### Finding the strain along [100] under uniaxial stress that gives Ga4AsP3 (Amm2) a chosen minimum direct gap

In this search, the setting that changes is the strain along [100] under uniaxial stress, and the goal is a minimum direct gap of 1.168 eV for Ga4AsP3 (Amm2), within 0.008 eV. All runs use PBEsol in the unnamed plane-wave code. The calculations can only be carried out at a fixed set of settings, namely 0, +0.75, +1.5 and +2.25 %.

We begin at 0 %, which gives 1.257 eV. The first run already used a setting at one end of the available range, and its result came out too high. That leaves only settings on one side to try, so the next run uses +0.75 %. It gives 1.230 eV. The last two points, joined by a straight line, suggest about +2.47 %. So the next run is at +2.25 %, the nearest setting, with a result of 1.097 eV. Following a straight line through the latest two runs leads to roughly +1.45 %. At +1.5 %, the closest setting, the value is 1.165 eV. The target of 1.168 eV has now been reached closely enough, and the search finishes after four runs.